The band gap of AlH3 (R-3c) is to reach 3.29 eV, within 0.01 eV, by a suitable choice of biaxial strain in the (0001) plane. Calculations with HSEsol in VASP find it. The geometries come from an earlier relaxation with another method, PBE. Runs are possible only at -2.4, -1.6, -0.8 and 0 %.

We begin at 0 % and obtain 3.06 eV. The first run, at an end of the range, falls short, so the remaining candidates all lie on one side of it. The next, -0.8 %, yields 3.15 eV. By a straight line through the last two runs, the target lies at about -2.04 %. Running -2.4 %, the closest available, yields 3.28 eV. Close enough to 3.29 eV, within the tolerance. Done.